## Finding a crystal with a chosen mean nearest-neighbour distance among crystals of space group P3m1 that contain nitrogen

Among 12 crystals of space group P3m1 that contain nitrogen, the aim is to find one whose mean nearest-neighbour distance is 2.059 Å, within 0.010 Å. Each candidate is calculated in turn with TPSS using VASP. Below, each candidate is listed with its mean atomic mass, which is known beforehand.

| candidate | mean atomic mass (u) |
|---|---|
| YScInN3 | 48 |
| CrMoN2 | 44 |
| Al3SbPN | 41 |
| Al2GaN3 | 28 |
| InAlN2 | 42 |
| MgGeN2 | 31 |
| TiMoN | 53 |
| ZrNb2WN4 | 65 |
| Al2InN3 | 35 |
| YScGaN3 | 41 |
| Al3PN2 | 23 |
| ZnSnN2 | 53 |

For crystals of space group P3m1 that contain nitrogen, earlier results suggest that the mean nearest-neighbour distance is mostly larger where the mean atomic mass is higher. The choice of candidates follows this trend.

The calculation for InAlN2, the first candidate, gives 1.959 Å. Since the value is too low, the search turns to a higher mean atomic mass, choosing YScInN3 (48 u). It gives 2.327 Å. A linear estimate places the target at a mean atomic mass of about 44 u. The nearest candidate still available is CrMoN2, with 44 u, and its result is 2.054 Å. This is the crystal the search was looking for, found after three runs.